Candidates from a set of 12 crystals that contain cadmium are calculated one at a time with PBE in the unnamed plane-wave code, until one shows a minimum direct gap of 1.328 eV within 0.040 eV.

The following table gives the mean atomic mass of each candidate, available before the search.

```
candidate	structure	mean atomic mass (u)
MgZnCd2S2O2	Amm2	51.33
Zn3CdTe2SeS	Cm	84.35
ZnCdGe2O4	Cm	48.38
Sc2Zn2CdO6	R3m	39.01
CaCdPF	P4/nmm	50.62
CdSn4Te2S3	R3m	93.86
ZnCd3Se3S	R3m	83.95
CdSnF6	R-3	43.14
Ga2CdSe4	I-4	81.11
ZnCd2Te3	Imm2	112.17
MgCd2WO6	I4/m	52.90
ScAl2InCd2O8	Pm	40.47
```

For crystals that contain cadmium, earlier results link a higher mean atomic mass to a smaller minimum direct gap in most cases, which directs the search.

For ZnCd2Te3, the first candidate, we obtain a minimum direct gap of 0.673 eV. The value falls short of the target, and we choose CdSn4Te2S3, whose mean atomic mass is lower at 93.86 u. It gives 0.664 eV. The calculation for CdSn4Te2S3 runs against the rule of thumb and moves away from the target, so factors besides mean atomic mass play a role. We continue. To bring the value up, we select Ga2CdSe4, whose mean atomic mass of 81.11 u is lower, and obtain 1.342 eV. This crystal is the one sought, and the search ends.